At what share of Na replaced by Li does NaH (rock salt) reach a mean nearest-neighbour distance of 2.27 Å, to within 0.02 Å? Calculations with PET-MAD-S 1.6+D3(BJ) in UPET can settle this. Only the following settings are available for the runs: 0, 25, 50, 75 and 100 %.

I started at 75 %, which gives 2.09 Å.

Too low, but a single run doesn't show the trend. A second run at 100 % gives 1.97 Å.

The change went the wrong way, so the next setting is 50 %, on the other side, giving 2.19 Å.

Drawing a straight line through the last two points puts the target near 32 %. The closest setting I can use is 25 %, and it gives 2.28 Å.

That meets the target within the tolerance, and the search ends here.